**Step by step: choosing the pressure for a wanted lattice parameter c in Si3Ge7 (R3m)**

Using PBE in Quantum ESPRESSO, we will search for the pressure at which the lattice parameter c of Si3Ge7 (R3m) comes to 48.8719 Å, allowing a deviation of 0.0200 Å. Before you choose, check which settings are available. The calculations exist only for 0, 0.5, 1 and 2 GPa.

The first calculation, at 0 GPa, gives 48.9855 Å.

So far the value is too high. Since pressure usually shortens the lattice parameters, the next setting should lie on the side this points to, so we try 0.5 GPa. It gives 48.8666 Å.

We are now within the tolerance, which ends the search after two runs.